# The Fermi velocity of crystals that contain vanadium: looking for a match

Using revTPSS in VASP 6.6.1, we calculate the Fermi velocity of 9 crystals that contain vanadium, one at a time, until we find one at 3.1 ×10⁵ m/s within 0.1 ×10⁵ m/s. Here is the mean atomic mass of each candidate, known before the search begins.

```json
[
  {"candidate": "HfVSiC (R3m)", "mean atomic mass (u)": 67},
  {"candidate": "TiVCN (R3m)", "mean atomic mass (u)": 31},
  {"candidate": "TaVC (P3m1)", "mean atomic mass (u)": 81},
  {"candidate": "VGe2Sb (R3m)", "mean atomic mass (u)": 79},
  {"candidate": "VRu (CsCl type)", "mean atomic mass (u)": 76},
  {"candidate": "NbVC2 (P4/mmm)", "mean atomic mass (u)": 42},
  {"candidate": "VWC2 (Pmm2)", "mean atomic mass (u)": 65},
  {"candidate": "NbVN2 (P4/mmm)", "mean atomic mass (u)": 43},
  {"candidate": "VMoN2 (P-3m1)", "mean atomic mass (u)": 44}
]
```

When choosing among crystals that contain vanadium, it helps that a higher mean atomic mass has mostly gone with a lower Fermi velocity in earlier results for such crystals. We let this guide the search. First up is NbVC2. Its Fermi velocity is 5.2 ×10⁵ m/s. The value lies above the target, so we turn to TaVC, whose mean atomic mass of 81 u is higher. It comes out at 2.7 ×10⁵ m/s. A straight line through the last two results puts the target at a mean atomic mass of about 75 u. Of the candidates left, VRu comes nearest (76 u), and it gives 3.1 ×10⁵ m/s. That makes this crystal the one we wanted, and the search is done.